Which strain along [0001] under uniaxial stress brings the transverse strain of Co6WMo (P-6m2) to −0.46 %, within 0.05 %? EAM calculations in LAMMPS 22 Jul 2025 are made at several settings to find out. The available settings are limited to -2, -1, +1 and +2 %.

The run at −2 % comes first and gives 0.54 %. It is known that a crystal that is stretched in one direction usually shrinks across it. The value so far being too high, −1 % was chosen next and gave 0.25 %.

A linear estimate points to roughly +1.4 %, so the next run is at the nearest setting, +1 %. It gives −0.23 %. A straight line through the last two runs reaches the target at about +2.0 %. The nearest available setting, +2 %, gives −0.44 %. With −0.44 % at +2 %, the target of −0.46 % is met after four runs.